At which pressure does the change in volume per atom of KF (rock salt) come to −6.10 %, within 0.50 %? This is determined with PBEsol in Quantum ESPRESSO 7.5. Calculations are available for 2.5, 5, 7.5 and 10 GPa only.

A first run at 5 GPa gives −10.85 %. This is too low, and the direction of the required change is not known from one run, so a second run is made at 7.5 GPa. It gives −14.35 %. The target is estimated at about 1.6 GPa by a straight line through the last two points. A run at 2.5 GPa, the nearest available setting, gives −6.35 %. The target is thus met within the tolerance after three runs.

The table below gives every run in the order performed.

| pressure (GPa) | change in volume (%) |
|---|---|
| 5 | −10.85 |
| 7.5 | −14.35 |
| 2.5 | −6.35 |